We want to know at which pressure the basal-plane Drude plasma energy of TaB2 (P6/mmm) reaches 9.208 eV, within 0.009 eV. We answer this with PBEsol calculations in the unnamed code. Runs are available at 0, 2, 4 and 8 GPa and at no other settings.

At 0 GPa, the starting point, the calculation yields 9.114 eV. With the starting setting at the edge of what is available and its result below the target, the search can only proceed in one direction. It moves to 2 GPa, where the calculation returns 9.165 eV.

From the last two results, a linear estimate places the target at roughly 3.7 GPa. The run at 4 GPa, the nearest available setting, yields 9.213 eV. The target is reached at 4 GPa, where the result is 9.213 eV. In total the search needed three runs.